### Step by step: reaching a chosen minimum optical phonon frequency in Sb2TeSe2 (single layer) by changing the biaxial strain in its plane

Using PBE in CP2K, we calculate the minimum optical phonon frequency of Sb2TeSe2 (single layer) at several settings of the biaxial strain in its plane, looking for the one that gives 36.6 cm⁻¹ within 0.8 cm⁻¹. Runs are available at -3, -1.5, 0, +1.5 and +3 % and at no other settings.

We start at -1.5 % and get 52.1 cm⁻¹.

We are above the target, so we need a second point to see the trend. At +1.5 % we get 50.4 cm⁻¹.

We moved in the right direction, just not far enough. At +3 % we get 36.8 cm⁻¹.

That result is close enough to 36.6 cm⁻¹, and we can stop.